This section asks one question. What biaxial strain in the (0001) plane gives Si4SnC5 (R3m) a minimum direct gap of 2.91 eV, within 0.01 eV? Runs with GFN1-xTB in tblite settle it. The calculations can be done at 0, +1.5, +3 and +4.5 % only.

First, a run at 0 %. It gives 2.72 eV. The search started from an extreme setting. That run gave a value that was too low. All remaining settings therefore lie on one side. The next choice was +3 %, which gave 2.87 eV. A linear estimate from the last two runs points to about +3.8 %. We run the closest setting, +4.5 %, and get 2.91 eV. This meets the target of 2.91 eV within the tolerance. The search ends after three runs.